The question addressed here is what biaxial strain in the (110) plane gives BN (zinc blende) a minimum direct gap of 8.534 eV, to within 0.040 eV. Each step is a calculation with PBE, carried out in PySCF. The crystal structures had been relaxed beforehand with PBEsol, not with the method used for these calculations. The available settings are limited to 0, +1, +2 and +3 %.

A first calculation at 0 % returns 8.815 eV. The first run used a setting at one end of the available range, and its value was too high. Only settings on one side therefore remain, and the next is +2 %, which gives 8.225 eV. From a linear estimate the target should lie at roughly +1.0 %. The run is made at +1 %, the closest available setting, and returns 8.514 eV. This meets the target within the tolerance, and the search finished after three runs.